Our target is a mean nearest-neighbour distance of 2.3682 Å for ZnS (wurtzite), with a tolerance of 0.0010 Å. The setting we vary is the biaxial strain in the (0001) plane, and each run uses PBE in VASP 6.6.1. Runs are limited to -0.8, 0, +0.8 and +1.6 %, and no other setting can be chosen.

We start at 0 % and obtain 2.3585 Å. The current value is too low. Since stretching a crystal usually moves its atoms apart, the next setting has to lie on the side that corrects this, which is +1.6 %. It gives 2.3681 Å. Since this is close enough to 2.3682 Å, within the tolerance, no further runs are needed. The search took two runs in total.